**Tuning the lattice parameter a of AlCuO2 (R-3m) through the pressure**

The aim of this part of the work was to locate the pressure for which the lattice parameter a of AlCuO2 (R-3m) equals 2.801 Å within a tolerance of 0.002 Å. The calculations were carried out with PET-OMAD-S in UPET. Since runs are possible only at 0, 2, 4, 6 and 8 GPa, the answer is restricted to these values.

The search started from 0 GPa, which gives a value of 2.851 Å. It is known that pressure usually shortens the lattice parameters. As the current result was too high, this pointed to 4 GPa as the next setting, and the run there gave 2.825 Å.

A straight line through the last two results reaches the target at about 7.7 GPa. The nearest available setting is 8 GPa, which gives 2.801 Å. This is close enough to the target of 2.801 Å to fall within the tolerance, which ended the search.